Which share of Mo replaced by W gives MoS2 (single layer) the wanted electron affinity

Question: at which share of Mo replaced by W does the electron affinity of MoS2 (single layer) reach 3.71 eV, within 0.01 eV? Calculations with HSE06@PBE in GPAW answer it. Relaxation of the structures was done earlier, with PBEsol. Runs are available only at 0, 25, 50, 75 and 100 %.

At 75 %, the first run gives 3.54 eV. That is too low. One run does not show which way to go. A second run is made at 100 %. It gives 3.39 eV. By a straight line through the last two results, the target lies near 47 %. So the next run is at 50 %. It gives 3.62 eV.

A linear estimate from the last two runs puts the target at about 30 %. The next run is at 25 %, the nearest setting. Result: 3.69 eV. Still short of the target, in the right direction. The next run is at 0 %, giving 3.71 eV. That is close enough to 3.71 eV. Search done after five runs.